The aim is to find the biaxial strain in the (001) plane at which Cd5HgS6 (Cm) has a mean nearest-neighbour distance of 2.5459 Å, to within 0.0007 Å. Calculations were performed with PET-OMat-S+D3(BJ) using UPET. Results exist for the settings 0, +0.5, +1 and +1.5 % only. Intermediate settings were not computed.

The first run, at 0 %, gives 2.5399 Å.

As stretching a crystal usually moves its atoms apart, and the value obtained so far was too low, the search continued with +1 %. The result was 2.5478 Å.

Between 0 % and +1 % the result passes the target. The intermediate setting +0.5 % is therefore tried, giving 2.5445 Å.

The closest result, 2.5445 Å, was obtained with +0.5 %, but it is not within the tolerance. Neither is the result of the neighbouring setting. The two settings, +0.5 % and +1 %, give values on either side of 2.5459 Å, and a linear estimate places the target at approximately +0.71 %.